## Target band gap of ScAl2InO6 (P-3m1): scan over strain along [11-20] under uniaxial stress

Calculations with PBE in SIESTA were run for ScAl2InO6 (P-3m1) to find the strain along [11-20] under uniaxial stress giving a band gap of 3.048 eV, within 0.008 eV. The crystal structures had been relaxed beforehand with PBEsol. Runs were limited to -2, -1, 0, +1 and +2 %, and the answer was sought among these settings only.

A first run was made at 0 %. It gave 2.976 eV. Because the value was too low and one run could not tell the direction, the next run was placed at +2 %. It gave 2.890 eV. A straight line through the last two runs reached the target at about -1.7 %. The nearest available setting was -2 %, which gave 3.050 eV. This met the requirement, and no further runs were made.